Control of the lattice parameter a of Nb (bcc) by the pressure

The lattice parameter a of Nb (bcc) should reach 3.27 Å, within 0.01 Å. The pressure needed for this is found from MACE-MPA-0 calculations in MACE. Calculations are available only at the following settings: 0, 4, 8 and 12 GPa.

The first run, at 0 GPa, gives 3.32 Å. Because pressure usually shortens the lattice parameters and the value so far is too high, 8 GPa is the setting to try next. It gives 3.27 Å. The value falls inside the tolerance around the target, 3.27 Å, and the search ends.